We sought which of 10 crystals of space group I4/mmm has a volume per atom of 20.6 Å³, within 1.0 Å³, calculating the volume per atom one candidate at a time with PBE in the unnamed code.

For every candidate, the mean atomic mass was available beforehand and is given below.

| candidate | mean atomic mass (u) |
|---|---|
| SnH2 | 40.24 |
| Li2Sc | 19.61 |
| Ba2Sc | 106.54 |
| SrSn3Te4 | 119.27 |
| Sn2Pb | 148.21 |
| LaAl2N3 | 39.15 |
| Mg | 24.30 |
| Sr2MgTe3 | 97.06 |
| In3Sb | 116.55 |
| K4SBr2 | 49.75 |

The choice among the candidates is guided by earlier results for crystals of space group I4/mmm, in which a higher mean atomic mass mostly came with a larger volume per atom. Calculated first, Mg has a volume per atom of 22.8 Å³. Being too high, this led us to a candidate with a lower mean atomic mass, namely Li2Sc (19.61 u), for which the calculation gives 20.4 Å³. This matches the target of 20.6 Å³ within the tolerance, so this crystal is the one in question.